This section asks which biaxial strain in the (111) plane gives NiSi2 (fluorite) a strain normal to the plane of −0.74 %, within 0.20 %, and answers it with PBE calculations in SIESTA. Calculations can be done at -2, -1, +1 and +2 % and at no other setting.

The first run, at −1 %, gives 0.92 %.

It is known that a crystal that is stretched in a plane usually gets thinner across it. With the current value too high, the search continues at +1 %, which yields −0.84 %.

This agrees with −0.74 % to within the tolerance, and the search is complete.

An interpolation between runs puts the exact value of −0.74 % at about +0.89 %.